## Selecting from silver-doped crystals by change in volume per atom

This search aimed to find, among 9 silver-doped crystals, one whose change in volume per atom came within 0.07 % of 2.43 %. Each candidate was calculated in turn with r2SCAN using the unnamed plane-wave code. For each candidate, the distance to the site's neighbours from earlier calculations is collected in the table below.

\begin{tabular}{lrrr}
\hline
candidate & crystal structure & defect & mean distance to neighbours (Å) \\
\hline
Al2O3 & R-3c & Ag-doped, cell of 70 atoms & 2.103 \\
MnNi4Pd2Pt & P4mm & Ag-doped, cell of 32 atoms & 2.680 \\
Ti4O5 & I4/m & Ag-doped, cell of 36 atoms & 2.295 \\
ZnGa2S4 & P-42m & Ag-doped, cell of 28 atoms & 2.474 \\
Li7Mg & P-6m2 & Ag-doped, cell of 48 atoms & 2.949 \\
YCuO2 & R-3m & Ag-doped, cell of 28 atoms & 2.042 \\
MnAl2O4 & spinel & Ag-doped, cell of 56 atoms & 2.145 \\
Cd8Au5 & I-43m & Ag-doped, cell of 26 atoms & 3.055 \\
Cu2SiS3 & Cmc2\_1 & Ag-doped, cell of 36 atoms & 2.490 \\
\hline
\end{tabular}

Among silver-doped crystals, earlier results had shown that a larger distance to the site's neighbours was mostly accompanied by a smaller change in volume per atom. I used this to choose the next candidate.

1. The first candidate was Ag-doped ZnGa2S4, whose change in volume per atom came out as 1.76 %.
2. The value fell short of the target, and Ag-doped Ti4O5, whose distance to the site's neighbours of 2.295 Å was smaller, was calculated next. It gave 2.43 %.

With this result the crystal being looked for had been found, after two runs.